## Searching among crystals with the rutile structure for a chosen density of states near the Fermi level

Which of 13 crystals with the rutile structure has a density of states near the Fermi level of 0.368 states/eV per atom, within 0.030 states/eV per atom? Calculations with PBEsol in GPAW 26.7.0, one candidate at a time, can find out.

Each candidate's mean nearest-neighbour distance has been calculated before, and the values are listed below.

| candidate | mean nearest-neighbour distance (Å) |
|---|---|
| Ti2N | 2.06 |
| SbO2 | 2.13 |
| MnO2 | 1.87 |
| RhS2 | 2.31 |
| BiO2 | 2.22 |
| NbO2 | 2.01 |
| Zr2N | 2.25 |
| PbH2 | 2.20 |
| Hf2N | 2.22 |
| TiH2 | 1.79 |
| IrO2 | 1.95 |
| VSe2 | 2.41 |
| NbS2 | 2.41 |

For crystals with the rutile structure, earlier calculations suggest that the density of states near the Fermi level is mostly higher when the mean nearest-neighbour distance is larger. The choice of candidates follows that trend. A calculation for Zr2N opens the search and yields 0.513 states/eV per atom. Since the value is above the target, SbO2 follows, its mean nearest-neighbour distance of 2.13 Å being smaller. It returns 0.313 states/eV per atom. Joining the last two results with a straight line points to a mean nearest-neighbour distance of roughly 2.16 Å. That makes PbH2, with 2.20 Å, the next choice. It returns 0.137 states/eV per atom. The result for PbH2 moved away from the target, against the rule of thumb, so mean nearest-neighbour distance is not all that counts. The search goes on. To bring the value up, a crystal with a larger mean nearest-neighbour distance is chosen: BiO2, at 2.22 Å. It gives 0.376 states/eV per atom. This crystal fits, and the search ends here.